### Locating the biaxial strain in the (0001) plane at which ZnGeO3 (R-3) attains a given volume per atom

We seek the biaxial strain in the (0001) plane at which the volume per atom of ZnGeO3 (R-3) equals 9.72 Å³ to within 0.03 Å³. The calculations use r2SCAN as implemented in the unnamed plane-wave code. Runs are limited to -2.4, -1.2, 0, +1.2 and +2.4 %, and no intermediate settings are available.

The initial calculation at 0 % yields 9.86 Å³.

So far the value is too high. It is known that stretching a crystal usually gives it more volume. The search therefore moves to -1.2 %, which gives 9.71 Å³. The result is within the tolerance of the target value, so no further runs are needed.